Screening elemental crystals by elastic constant C44

The aim is to find, among 11 elemental crystals, one with an elastic constant C44 of 36 GPa to within 4 GPa. Each candidate was calculated in turn with revPBE in SIESTA. Earlier calculations give the mean nearest-neighbour distance of each candidate:

```
candidate      mean nearest-neighbour distance (Å)
Pt (fcc)                                    2.8158
W (bcc)                                     2.7714
Al (hcp)                                    2.8365
Ni (fcc)                                    2.5073
V (bcc)                                     2.6157
Mg (hcp)                                    3.1890
Pd (fcc)                                    2.8003
Ti (fcc)                                    2.9317
Si (P6_3/mmc)                               2.3801
Sr (bcc)                                    4.0965
Au (fcc)                                    2.9752
```

Going by earlier results for elemental crystals, candidates with a larger mean nearest-neighbour distance should mostly have a lower elastic constant C44, so the choice is made on that basis.

Starting with Ti, we obtain 60 GPa. The result is above the target, so we moved to Mg, whose mean nearest-neighbour distance is larger at 3.1890 Å. It gives 21 GPa. The last two results, taken on a straight line, point to a mean nearest-neighbour distance near 3.0900 Å. Next is Au, closest at 2.9752 Å. It gives 37 GPa. That identifies the crystal sought, and no further candidates are needed.